At which pressure does the lattice parameter c of BaTi2SnS6 (P4/mmm) reach 9.45 Å, within 0.01 Å? Calculations with PET-OMat-S in UPET answer this. Only the settings 0, 0.5, 1 and 2 GPa are available for runs.

The result of the first run, at 0 GPa, is 9.52 Å. Here the value is too high, and pressure usually shortens the lattice parameters. This points to 0.5 GPa as the next setting, which yields 9.50 Å. Following a straight line through the last two runs, the target lies near 1.75 GPa. The next run uses 2 GPa, the nearest setting, and gives 9.45 Å. The result lies within the tolerance, and the search stops here.